# Screening crystals that contain nitrogen for a given minimum direct gap

Target: a minimum direct gap of 1.368 eV, within 0.200 eV. Candidates: 10 crystals that contain nitrogen. Method: rSCAN in GPAW, one candidate per run. Structural relaxation was done in advance, with rev-vdW-DF2. Candidates, with their mean atomic mass as already known:

```
candidate  structure  mean atomic mass (u)
BN          wurtzite                    12
InB7N8          Amm2                    19
GaN            P-6m2                    42
BN          P6_3/mmc                    12
AlN            P-6m2                    20
Al2PN          P-6m2                    25
AlB3As2N2       Pmm2                    30
BN              Fmm2                    12
BN             P-6m2                    12
YGaBN3          Cmcm                    35
```

The search is guided by earlier results for crystals that contain nitrogen, in which a higher mean atomic mass mostly came with a smaller minimum direct gap.

For AlN, the first candidate, the minimum direct gap is 2.301 eV. Too high. A crystal with a higher mean atomic mass is chosen, Al2PN (25 u), and gives 1.286 eV. The search ends with this crystal.